Using CP2K 2026.2 with LDA, we searched for the biaxial strain in the (0001) plane that brought the in-plane stress of Ga2AsP (P3m1) to −3.02 GPa, within a tolerance of 0.60 GPa. Only the settings -3, -1.5, +1.5 and +3 % were available for the calculations.

The starting point was +1.5 %, with a result of 2.73 GPa.
The result was too high, so the next setting was taken on the side indicated by the relation that more stretching needs more tensile stress. −1.5 % was then calculated, giving −3.06 GPa.
This value fell within the tolerance, so the search was concluded after two runs.